For GaInS3 (Cm), we search for the biaxial strain in the (010) plane that gives a volume per atom of 20.877 Å³ within 0.030 Å³. The calculations use PET-MAD-S 1.6+D3(BJ) in UPET. The available settings are -0.75, 0, +0.75 and +1.5 %, and no others.

A first calculation at 0 % gives 21.081 Å³. The value so far is too high. Since stretching a crystal usually gives it more volume, the next run moves to -0.75 %, which gives 20.861 Å³.

The result meets the target within the tolerance, and the search stops after two runs. An interpolation between the runs places exactly 20.877 Å³ at about -0.695 %.